Tuning the band gap of BeCdSi2P4 (I-4) by pressure

At which pressure the band gap of BeCdSi2P4 (I-4) reaches 1.195 eV, within 0.020 eV, is determined below by a series of PBE calculations in VASP 6.6.1. The available runs are restricted to the settings 0, 4, 8, 12 and 16 GPa.

Starting at 4 GPa, the calculation returns 1.280 eV.

This is above the target, and a single run does not show in which direction to move. A second run is therefore made at 0 GPa. It gives 1.369 eV.

Drawing a straight line through the two most recent results gives about 7.8 GPa for the target. The run at 8 GPa, the nearest available setting, gives 1.194 eV.

The value is within the tolerance of the target, so the search stops here, after three runs in total.